Which of 11 crystals of three elements reaches a density of 3.84 g/cm³, within 0.30 g/cm³? SevenNet-0 calculations in SevenNet test one candidate at a time.

Already known for all candidates is the mean atomic mass:

| candidate | structure | mean atomic mass (u) |
|---|---|---|
| BaGa4Sn | P3m1 | 89.16 |
| Ti2SiO6 | C2 | 24.42 |
| Ga3InN4 | Cm | 47.50 |
| Co2RuSi6 | P-3m1 | 43.05 |
| MgHf2Ti | Pmm2 | 107.29 |
| ZrTiSi4 | Amm2 | 41.91 |
| TaCo2Ag | P4/mmm | 101.67 |
| Zn4CuRu | P6/mmm | 71.02 |
| TiAu3Pt5 | Imm2 | 179.35 |
| Nb8CN7 | P-3m1 | 53.33 |
| LiGa2Au | Heusler | 85.84 |

For crystals of three elements, earlier results suggest that the density is mostly higher where the mean atomic mass is higher, so the choice follows the mean atomic mass. The search starts with LiGa2Au, which gives 8.70 g/cm³. To come down, the next choice is ZrTiSi4, whose mean atomic mass of 41.91 u is lower. It gives 4.43 g/cm³. This is too high. The next candidate should have a lower mean atomic mass. Ti2SiO6, at 24.42 u, gives 2.24 g/cm³. Outcome: none. By the search rule and the results so far, the mean atomic mass should lie between 24.42 u and 41.91 u. No remaining candidate has a mean atomic mass in that interval. The nearest value came from ZrTiSi4 (4.43 g/cm³).